For SiGe4Sn3 (P3m1), the question is at which biaxial strain in the (0001) plane the density reaches 5.139 g/cm³, within 0.007 g/cm³. Calculations with GFN1-xTB in tblite answer it one run at a time. It helps to keep in mind that the calculations cover just 0, +0.5, +1 and +1.5 %, and nothing beyond these settings.

A first calculation at 0 % yields 5.189 g/cm³.
The value so far is too high. Since stretching a crystal usually lowers its density, the next setting to try is +1 %, on the side this points to. It gives 5.124 g/cm³.
The target is now enclosed by the results at 0 % and +1 %. The next step is +0.5 %, between them, which yields 5.157 g/cm³.
The target of 5.139 g/cm³ falls in the gap between two neighbouring settings, +0.5 % and +1 %. Both results stay outside the tolerance, so no setting qualifies. The best available is +1 %, giving 5.124 g/cm³, while a straight-line estimate between the two points to about +0.77 %.

For reference, all the runs mentioned so far are collected here in the order they were made.

```json
[
  {"strain (%)": 0, "density (g/cm³)": 5.189},
  {"strain (%)": 1, "density (g/cm³)": 5.124},
  {"strain (%)": 0.5, "density (g/cm³)": 5.157}
]
```